## Finding the pressure that gives ZnCdSi (P-6m2) a chosen density

The question here is at which pressure the density of ZnCdSi (P-6m2) reaches 6.934 g/cm³, to within 0.060 g/cm³. We answer it with PET-MAD-S 1.6 calculations in UPET. Keep in mind that the search is limited to the settings 0, 4, 8 and 12 GPa, because runs can only be carried out at these.

We begin at 0 GPa and obtain 6.062 g/cm³. The result so far is too low. Since pressure raises the density, the next setting should lie on the side that corrects this, so we ran 8 GPa, which gave 6.769 g/cm³. We are closer but not there yet. Continuing in the same direction to 12 GPa, we find 7.051 g/cm³. Neither 8 GPa nor 12 GPa gives a result within the tolerance, although the target of 6.934 g/cm³ lies between them and they are neighbours among the available settings. We therefore take 12 GPa as the closest, with 7.051 g/cm³. If the result changed linearly between the two, the target would be reached at about 10.3 GPa.